# A search of crystals that contain oxygen for a specified Young's modulus

Among 9 crystals that contain oxygen, one is sought whose Young's modulus equals 265.2 GPa within 8.0 GPa. The candidates are calculated one after the other with MACE-MPA-0 in MACE 0.3.16. The volume per atom of each candidate is known from earlier calculations and is listed below.

```
candidate,volume per atom (Å³)
Li4TaNb2BiO12 (R3),11.4
HfTiZn2O6 (C2/m),12.7
CaZnO2 (R3m),15.2
LuYZr2O7 (Imma),13.3
Lu2ScAlO6 (P4/mmm),11.2
BaCaTa2O6 (Fm-3m),13.5
Zn3Sb2O8 (C2/c),15.4
SnSiO4 (P2_12_12),10.0
Y2Sc2O (P4/mmm),21.9
```

The choice is guided by earlier results for crystals that contain oxygen: where the volume per atom is larger, the Young's modulus mostly takes a smaller value. For SnSiO4, the first candidate, the calculation gives 302.6 GPa. The value is too high. Taking Li4TaNb2BiO12 next, whose volume per atom is 11.4 Å³ and thus larger, gives 156.2 GPa. The last two results, joined by a straight line, point to a volume per atom of about 10.4 Å³. The nearest candidate left is Lu2ScAlO6 (11.2 Å³), which gives 266.5 GPa. This crystal is therefore the one sought, and the search ends.